Among 11 crystals that contain titanium, I wanted to find one with a formation energy of −3.22 eV/atom, allowing 0.10 eV/atom. Rather than calculating all of them, I computed the formation energy with PBEsol in SIESTA 5.4.2 for one candidate after another. Earlier calculations provide the mean nearest-neighbour distance of every candidate, and I collect them here.

```
candidate    structure  mean nearest-neighbour distance (Å)
TiAlPt2         P4/mmm                                 2.67
TiSeS               Cm                                 2.43
TiPt2SnS8         C2/m                                 2.41
TiNiSi4           Amm2                                 2.46
TiZn2Pt        Heusler                                 2.63
ZrTi3Si2Ge2       Pmmm                                 2.64
Cs2TiCl6         Fm-3m                                 2.63
TiVC2             R-3m                                 2.09
Ba2SrTi3O9        Cmmm                                 2.13
Ti2AlPt           P3m1                                 2.70
Ti3NbO8           C2/m                                 1.97
```

To choose among the candidates, I rely on a trend seen in earlier results for crystals that contain titanium: where the mean nearest-neighbour distance is larger, the formation energy is mostly higher as well.

The first candidate is TiVC2, with a formation energy of −0.78 eV/atom. As the value is too high, I went on to Ti3NbO8, whose mean nearest-neighbour distance of 1.97 Å is smaller. The calculation gives −3.18 eV/atom. With this, I have found the crystal sought. The search took two runs.